# Matching a wanted density of states near the Fermi level among crystals of space group Pm-3m

Among 12 crystals of space group Pm-3m, we search for one with a density of states near the Fermi level of 0.19 states/eV per atom, within 0.03 states/eV per atom, calculating each candidate in turn with MS2 in VASP. Each candidate's volume per atom comes from earlier calculations and appears in the table below.

```
candidate  volume per atom (Å³)
Hf4C3N                    12.04
Y3GaO                     20.38
Ta3WC4                    10.82
NbSe                      21.18
NbC                       14.05
Ti3AlB                    15.40
Ti4C3N                     9.94
Sc3PbC                    18.88
Sc3AlC                    18.38
Sc3InB                    20.55
Ca3GeAs                   32.76
Y3AlO                     20.90
```

In earlier results for crystals of space group Pm-3m, candidates whose volume per atom is larger mostly have a density of states near the Fermi level that is higher. This guides which one the search tries.

The search starts with Sc3InB. Its density of states near the Fermi level is 0.87 states/eV per atom. That is too high, so we pick a crystal with a smaller volume per atom: Ti4C3N, with 9.94 Å³. It gives 0.20 states/eV per atom. The result meets the target of 0.19 states/eV per atom, so this crystal is the answer.